The question was which of 9 crystals that contain tungsten had a minimum direct gap of 1.3 eV, within 0.1 eV. I calculated the minimum direct gap for one candidate at a time with r2SCAN+rVV10 in the unnamed plane-wave code. I used structures that had been relaxed beforehand with rVV10.

For every candidate the mean atomic mass was already available, as listed below.

| candidate | mean atomic mass (u) |
|---|---|
| WMo3Te8 (P-6m2) | 124.37 |
| WMo3Te8 (Imm2) | 124.37 |
| WMo3O12 (Pm) | 41.48 |
| WMoTe4 (Pmmn) | 131.70 |
| W3MoTeSe7 (Cm) | 110.66 |
| W2TeSe3 (P-3m1) | 122.03 |
| WMo3Te6Se2 (Imm2) | 116.27 |
| Cr3WO12 (Pm) | 33.24 |
| WMoO6 (Pmc2_1) | 46.97 |

Among crystals that contain tungsten, earlier results showed mean atomic mass and minimum direct gap mostly moving in opposite directions: a higher mean atomic mass usually meant a smaller minimum direct gap. This guided the choice. The first candidate was WMo3Te8 (P-6m2), and its minimum direct gap came out as 0.9 eV. The result fell short, so the next pick was W3MoTeSe7, which has a lower mean atomic mass (110.66 u). That gave 1.3 eV. The result was within the tolerance, so the search among the crystals ended here after two runs.